**Finding a desired density among crystals that contain iron**

We look among 13 crystals that contain iron for one with a density of 15.9 g/cm³, within 0.5 g/cm³. The density is calculated for one candidate at a time, with PBE in the unnamed code.

The known mean atomic masses of the candidates are as follows.

| candidate | structure | mean atomic mass (u) |
|---|---|---|
| LaFePO | P4/nmm | 60 |
| FePt | CsCl type | 125 |
| FeNi2 | cubic Laves | 58 |
| Mg4FeO3 | I4/mmm | 25 |
| Rb2FeCuF6 | Fm-3m | 40 |
| FePt | Cmmm | 125 |
| Al3Fe | P4_2/mnm | 34 |
| FeNi3 | P6/mmm | 58 |
| SrFeO4 | P6/mmm | 35 |
| Mg4FeO3 | P4/nmm | 25 |
| FeGe | CsCl type | 64 |
| Cd3Fe | Cu3Au type | 98 |
| Fe4Pt | P6_3/mmc | 84 |

The choice follows a trend from earlier results for crystals that contain iron: where the mean atomic mass is higher, the density is mostly higher.

1. First, Al3Fe: the density is 3.6 g/cm³.
2. Since the value is too low, we try FePt (CsCl type). Its mean atomic mass of 125 u is higher. The result is 15.6 g/cm³.

This is the crystal sought. In total, two runs were made.